Question: at which strain along [100] under uniaxial stress does the density of B2SbAs (Cm) reach 5.746 g/cm³, within 0.006 g/cm³? The answer is obtained from HSE06 calculations in VASP 6.6.1. Calculations are available only at 0, +1, +2 and +3 %.

Run 1: 0 %, result 5.785 g/cm³. The result is too high. The next setting, +2 %, was taken on the side indicated by the fact that stretching a crystal usually lowers its density. It gave 5.705 g/cm³.

A straight line through the last two runs reaches the target at about +1.0 %. The nearest available setting is +1 %, which gives 5.745 g/cm³. This meets the target within the tolerance. No further runs were made.